Sought: the biaxial strain in the (001) plane at which the mean nearest-neighbour distance of ReMo3S8 (Pm) reaches 2.3915 Å, within 0.0005 Å. This is answered by calculations with PBE+D3(BJ) in VASP 6.6.1. Calculations are possible at -0.8, 0, +0.8 and +1.6 % and at no other setting.

A first run at +0.8 % gives 2.3945 Å. The value so far is too high. Since stretching a crystal usually moves its atoms apart, −0.8 % was run next. It gave 2.3882 Å. A linear estimate from the last two runs puts the target near +0.04 %. The closest setting available is 0 %, which gives 2.3912 Å. This is close enough to the target. The search was completed in three runs.